For HfPbO3 (P4mm), I want the share of Hf replaced by Zr that puts the volume per atom at 14.644 Å³, within 0.030 Å³. The runs use SevenNet-0 in SevenNet. My calculations cover 0, 25, 50, 75 and 100 % and nothing else.

My first run is at 50 % and yields 14.885 Å³.

That is too high, and from one run I cannot tell which way to go, so I make a second run at 0 %. It gives 14.555 Å³.

A straight line through the last two runs reaches the target at about 13 %. The nearest available setting is 25 %, which gives 14.714 Å³.

Between 0 % and 25 % there is no further setting to try, and the target of 14.644 Å³ lies between their results. Neither result is within the tolerance, so I report the closer one, 25 %, with 14.714 Å³. Linear interpolation suggests the target would be reached at about 14 %.